## Selecting the strain along [0001] under uniaxial stress for a given band gap in Cd6TeSe5 (R3)

Calculations with LDA in GPAW are used to find the strain along [0001] under uniaxial stress at which the band gap of Cd6TeSe5 (R3) matches 0.326 eV, with a tolerance of 0.005 eV. Runs were possible at -2, -1, 0, +1 and +2 % only, and the discussion below is confined to these settings.

At 0 %, the initial calculation yields a value of 0.398 eV. This value is above the target, and a single run does not reveal in which direction the setting should change. A second calculation is therefore made at +1 %, giving 0.362 eV. From the last two runs, a linear estimate gives about +2.0 %. Of the available settings, +2 % lies closest, and it yields 0.323 eV. This is sufficiently close to the target value of 0.326 eV, and the search ends here.